Finding the biaxial strain in the (10-10) plane that gives MgZnSe2 (R3m) the mean nearest-neighbour distance we want

You wanted to know at which biaxial strain in the (10-10) plane MgZnSe2 (R3m) has a mean nearest-neighbour distance of 2.4867 Å, to within 0.0010 Å. I ran PBEsol in the unnamed code at several settings to find out. The setup allows runs at 0, +0.8, +1.6 and +2.4 %, but not at any other setting.

I started at +1.6 %, which gave 2.4929 Å.

With the current value too high, and given that stretching a crystal usually moves its atoms apart, the sensible next step was +0.8 %. It produced 2.4862 Å.

With that, the target of 2.4867 Å is met within the tolerance, and the search is done.

Interpolating between the runs, exactly 2.4867 Å would be reached at about +0.860 %.